### Exercise: the volume per atom of GeSb2Te4 (R3m) as a function of the strain along [11-20] under uniaxial stress

Suppose we need GeSb2Te4 (R3m) with a volume per atom of 32.01 Å³, within 0.02 Å³. Which strain along [11-20] under uniaxial stress achieves this? Calculations with rev-vdW-DF2 in VASP 6.6.1 will tell. Calculations are available only at the following settings: -1.2, 0, +1.2 and +2.4 %.

Starting at 0 %, the calculation yields 31.69 Å³.
Recall that stretching a crystal usually gives it more volume. The value so far being too low, the next run takes +1.2 %, and the result is 31.85 Å³.
Next, a straight line through the two latest points suggests about +2.4 %. The nearest available choice, +2.4 %, yields 32.00 Å³.
We have reached the target of 32.01 Å³ within the tolerance, so we stop.